## Tuning the mean nearest-neighbour distance of KZnF3 (cubic perovskite) by pressure

The question is at which pressure the mean nearest-neighbour distance of KZnF3 (cubic perovskite) reaches 2.134 Å, within 0.004 Å. Calculations with PW91 in GPAW answer it. Runs are available only at the following settings: 0, 3, 6 and 12 GPa.

The first run, at 0 GPa, gives 2.221 Å. The result up to now is too high. The relevant fact is that pressure usually brings the atoms closer together. This points toward 3 GPa. At 3 GPa the value is 2.194 Å.

A straight line through the two latest points reaches the target at roughly 9.7 GPa. The setting 12 GPa comes closest. The run there gives 2.133 Å. The tolerance is met. The search is complete after three runs.